The aim is to find which of 9 crystals that contain aluminium has a minimum direct gap of 1.14 eV, to within 0.10 eV. The minimum direct gap is calculated with PBE in VASP 6.6.1, one candidate at a time. Earlier calculations provide the mean nearest-neighbour distance of every candidate, as listed in the following table.

```
candidate,mean nearest-neighbour distance (Å)
BaZrAl2O6 (I-42m),2.038
Li2AlGaO4 (C222_1),1.834
Y4AlGa3N8 (P-4),2.054
Al6GaAs6N (Imm2),2.376
BaAl2SnO6 (R32),2.016
AlInAsP (Pm),2.464
Al6GaBSb8 (P-42m),2.582
InAlN2 (I4_1/amd),2.058
LuAl2BiO6 (R3),1.986
```

In earlier results for crystals that contain aluminium, a smaller minimum direct gap was mostly found where the mean nearest-neighbour distance was larger. This relation, limited to crystals that contain aluminium, is used to select candidates. The search starts with Al6GaBSb8, which gives 0.54 eV. That falls short, so the next candidate is AlInAsP, with a smaller mean nearest-neighbour distance of 2.464 Å. The calculation gives 0.91 eV. A straight line through the last two results puts the target at a mean nearest-neighbour distance of about 2.391 Å. Of the candidates left, Al6GaAs6N comes closest (2.376 Å), and it gives 0.96 eV. The last two results, taken on a straight line, point to a mean nearest-neighbour distance of about 2.059 Å. Of those still untried, InAlN2 (2.058 Å) lies closest, and it gives 1.90 eV. The search ends here without a result. By the rule applied and the data gathered, the mean nearest-neighbour distance of the wanted crystal ought to lie between 2.058 Å and 2.376 Å. No remaining candidate has a value in this window. The closest approach was 0.96 eV, for Al6GaAs6N.